One by one, 12 crystals that contain zinc are calculated with LDA in CP2K, with the goal of finding an elastic constant C11 of 131.2 GPa within 2.0 GPa.

Earlier calculations give the formation energy of each candidate, as listed in the following table.

<table>
<tr><th>candidate</th><th>formation energy (eV/atom)</th></tr>
<tr><td>ZnO (wurtzite)</td><td>−1.644</td></tr>
<tr><td>ZnS (zinc blende)</td><td>−0.946</td></tr>
<tr><td>ZnSnO2 (I4mm)</td><td>−1.448</td></tr>
<tr><td>Zn5HgS6 (P3m1)</td><td>−0.810</td></tr>
<tr><td>ZnSe (wurtzite)</td><td>−0.682</td></tr>
<tr><td>Zn2Ge (antifluorite)</td><td>0.125</td></tr>
<tr><td>Zn2PBr (P-6m2)</td><td>−0.186</td></tr>
<tr><td>ZnSnAsP (P3m1)</td><td>−0.128</td></tr>
<tr><td>ZnTe (zinc blende)</td><td>−0.424</td></tr>
<tr><td>MgZnSe2 (P3m1)</td><td>−0.900</td></tr>
<tr><td>Zn2Hg2SeS3 (P3m1)</td><td>−0.516</td></tr>
<tr><td>Zn2PCl (P-6m2)</td><td>−0.345</td></tr>
</table>

Earlier results for crystals that contain zinc show that those with a higher formation energy mostly have a lower elastic constant C11. This trend guides the choice among the candidates.

The search starts with Zn5HgS6, whose elastic constant C11 is found to be 121.6 GPa. That falls short of the target, which points to a lower formation energy. The next candidate is MgZnSe2 (−0.900 eV/atom), and it yields 88.4 GPa. Contrary to the expected tendency, MgZnSe2 lies further from the target. The formation energy alone does not decide the outcome, and we continue. Since the value is too low, we move to a crystal with a lower formation energy, namely ZnSnO2 at −1.448 eV/atom. Its result is 131.9 GPa. Since this result falls within the tolerance, this is the crystal that was sought, found after three runs.